I ask at which pressure the lattice parameter a of BaAl4 (I4/mmm) reaches 4.4454 Å, within 0.0200 Å, and answer this with PET-MAD-S 1.6 calculations in UPET. Calculations were feasible at 0, 2, 4 and 8 GPa and at no other setting.

The initial run at 8 GPa gives a value of 4.4073 Å. At this point my result was too low. It is known that pressure usually shortens the lattice parameters, so the next setting I chose was 2 GPa, and it yielded 4.5463 Å. Because the target falls between the values at 2 GPa and 8 GPa, the next run is at 4 GPa. The result is 4.4954 Å. Neither 4 GPa nor 8 GPa reaches 4.4454 Å within the tolerance, although these neighbouring settings enclose it. I therefore report 8 GPa, whose result of 4.4073 Å is the closest. From a linear interpolation between the two results, the target would be met at about 6.3 GPa.